Selecting from crystals of four elements by minimum direct gap

This search covers 14 crystals of four elements, and the aim is a minimum direct gap of 2.463 eV within 0.200 eV. Candidates are calculated one by one with LAK in VASP 6.6.1. The crystal structures had been relaxed with PBE before these calculations.

Already known for all candidates, the mean atomic mass is listed below.

| candidate | structure | mean atomic mass (u) |
|---|---|---|
| Sc2TiSiO7 | Cm | 25.3 |
| Pt3PO4F3 | R3 | 67.0 |
| Al2SnPbO6 | Imm2 | 47.6 |
| AlGaIn2As4 | Fmm2 | 78.3 |
| VBi2AsO8 | I-4 | 56.0 |
| ZnSn3Te3Se | R3m | 110.4 |
| KLaHf2O6 | Amm2 | 63.1 |
| Zr2HfTiO8 | P-4m2 | 44.7 |
| ZnCdTeSe | P3m1 | 96.1 |
| Mg4Te2SeS | R3m | 57.9 |
| LuYSi2O7 | C2 | 39.3 |
| LaLu2YO6 | R32 | 67.4 |
| Cd2SiSnN4 | Pc | 53.5 |
| Zn3Cd3Se5S | P3m1 | 80.0 |

Guiding the choice is a trend seen in earlier results for crystals of four elements, where a higher mean atomic mass mostly goes with a smaller minimum direct gap.

For Zr2HfTiO8, the first candidate, the minimum direct gap comes out as 2.873 eV. This is too high, so a crystal with a higher mean atomic mass is next: Al2SnPbO6, with 47.6 u. It gives 2.402 eV. Thus the crystal being looked for is found after two runs.